The task here is to find the biaxial strain in the (001) plane at which the minimum direct gap of ZrGeO4 (I4_1/a) comes to 6.24 eV, within 0.03 eV. We answer it by calculation with HSE06 in the unnamed plane-wave code. Calculations are available only at the following settings: -1.5, -0.75, 0, +0.75 and +1.5 %.

The search starts at 0 %, where the calculation gives 5.97 eV. That lies below the target, but from one point we cannot yet tell the direction. A second run at +0.75 % gives 5.84 eV.

A straight line through the last two runs reaches the target at about -1.56 %. The nearest setting available is -1.5 %, which gives 6.23 eV. This lies within the tolerance of the target, so the search ends after three runs.